## Searching crystals of two elements for a target energy of the first bright exciton

The question is which of 14 crystals of two elements has an energy of the first bright exciton of 2.5 eV, within 0.2 eV. I calculated candidates one at a time using HSE06+BSE in VASP 6.6.1. I used structures that had already been relaxed with r2SCAN. I had the mean atomic mass for every candidate beforehand. Here it is:

<table>
<tr><th>candidate</th><th>structure</th><th>mean atomic mass (u)</th></tr>
<tr><td>Ta2O5</td><td>C2/c</td><td>63</td></tr>
<tr><td>Al2O3</td><td>C2/m</td><td>20</td></tr>
<tr><td>HfSe2</td><td>I-42d</td><td>112</td></tr>
<tr><td>MgO</td><td>rock salt</td><td>20</td></tr>
<tr><td>ZrO2</td><td>Pca2_1</td><td>41</td></tr>
<tr><td>HfO2</td><td>P2_1/c</td><td>70</td></tr>
<tr><td>BaF2</td><td>P-62m</td><td>58</td></tr>
<tr><td>CaF2</td><td>P-62m</td><td>26</td></tr>
<tr><td>CaO</td><td>rock salt</td><td>28</td></tr>
<tr><td>MgO2</td><td>Pa-3</td><td>19</td></tr>
<tr><td>CaCl2</td><td>Pnnm</td><td>37</td></tr>
<tr><td>TiO2</td><td>Pbcn</td><td>27</td></tr>
<tr><td>CdO2</td><td>Pa-3</td><td>48</td></tr>
<tr><td>BeO</td><td>rock salt</td><td>13</td></tr>
</table>

The choice follows a trend seen earlier among crystals of two elements, where a higher mean atomic mass mostly goes with a lower energy of the first bright exciton.

For Ta2O5, the first one I calculated, the energy of the first bright exciton is 4.4 eV. Above the target, so I went to a higher mean atomic mass. HfO2 (70 u) gives 5.1 eV. HfO2 broke the rule of thumb, moving away from the target, so mean atomic mass is only a rough guide. The search continued. To bring the value down I chose HfSe2, with a higher mean atomic mass (112 u). It gives 2.4 eV. This crystal is the match, and the search is finished after three runs.